SiGeSnS6 (Cc): finding the biaxial strain in the (001) plane that gives the wanted volume per atom

Our target is a volume per atom of 25.137 Å³ for SiGeSnS6 (Cc), within 0.050 Å³. We vary the biaxial strain in the (001) plane and calculate each setting with PET-OMat-S in UPET. We restrict the search to -3, -2, -1 and 0 %, since the setup allows runs at these settings only.

The first result is 24.856 Å³, at −3 %. The last run leaves the value too low. It is known that stretching a crystal usually gives it more volume. Accordingly, the next run takes −1 %, giving 25.468 Å³. By a linear estimate, the target lies at about −2.1 %. The run at −2 %, the nearest available setting, gives 25.158 Å³. This lies within the tolerance, and the search closes after three runs.